Target: a mean nearest-neighbour distance of 2.5966 Å ± 0.0010 Å for Cd3Se2S (R3). The setting varied is biaxial strain in the (0001) plane, and each run is a PBEsol calculation in VASP. The available settings are limited to 0, +1, +2 and +3 %.

At +1 %, the starting point, the result is 2.5805 Å. The value so far is too low. Since stretching a crystal usually moves its atoms apart, the next run used +3 %, which gave 2.5971 Å. As this is close enough to the target of 2.5966 Å, no further runs were needed. An interpolation between the calculated points places exactly 2.5966 Å at about +2.94 %.